Searching crystals that contain lutetium for a chosen band gap

Here is our question. Which of 13 crystals that contain lutetium has a band gap of 2.958 eV, within 0.200 eV? We calculate the band gap for one candidate at a time, using r2SCAN+rVV10 in the unnamed plane-wave code.

Earlier calculations give the volume per atom of each candidate. The table below lists these values.

```
candidate              volume per atom (Å³)
Lu2Pb2O7 (C2/m)                        16.4
Lu2Cl3F3 (P-6m2)                       16.1
LuNbO4 (C2/m)                          14.7
Lu2Bi2AsCl (P3m1)                      28.2
LaLuTa2S8 (Cm)                         23.2
LuNiSb (half-Heusler)                  19.8
LuPbAsI2 (P-6m2)                       43.6
LuYNi2Sb2 (P-4m2)                      20.4
LuTaO4 (Pc)                            12.0
Lu3ScAu4Sn4 (P-43m)                    23.3
Lu2Ti2O7 (Fd-3m)                       11.3
La3LuO6 (Cm)                           15.4
Lu2Ge2O5 (P-3m1)                       13.9
```

For crystals that contain lutetium, a larger volume per atom mostly goes with a smaller band gap. Earlier results show this. It helps us pick the next candidate.

We start with LuPbAsI2. The calculation gives 1.134 eV. This result is too low. So we pick a crystal with a smaller volume per atom. We choose Lu3ScAu4Sn4, whose volume per atom is 23.3 Å³. It gives 0.153 eV. With Lu3ScAu4Sn4, we got further from the target. The rule of thumb did not work here. Other things besides the volume per atom matter. The search goes on. With the result too low, Lu2Ti2O7 is chosen next for its smaller volume per atom of 11.3 Å³. It gives 3.056 eV. Here we have found the crystal we were looking for. No more candidates need checking.